### Locating a prescribed mean nearest-neighbour distance among crystals of space group C2/m

The aim of this search is to find which of 12 crystals of space group C2/m has a mean nearest-neighbour distance of 2.143 Å, within 0.030 Å. The mean nearest-neighbour distance is calculated for one candidate at a time with PBE in GPAW. The mean atomic mass of each candidate is already known and is listed in the following table.

```
candidate   mean atomic mass (u)
MgZnSiSe4                     62
TiTaNbN3                      61
AlBP2                         25
BaSrCd4As4                    97
MnFeB8                        20
Ge3Sn2                        91
MnFe6                         56
Ta2As3P                      103
Al13Os4                       65
Na2LiBi3S6                    73
ZrTa2C3                       82
ZrGa6W                        87
```

Earlier results for crystals of space group C2/m show that those with a higher mean atomic mass mostly have a larger mean nearest-neighbour distance, and this guides the choice of candidates. The first candidate is Al13Os4, whose mean nearest-neighbour distance comes out as 2.564 Å. Since the value exceeds the target, the next candidate was chosen with a lower mean atomic mass. This is AlBP2, at 25 u, and the result was 2.008 Å. Because the result is too low, a candidate with a higher mean atomic mass followed, namely TiTaNbN3 with 61 u. The calculated value is 2.157 Å. The result matches the target of 2.143 Å, so this is the crystal that was looked for.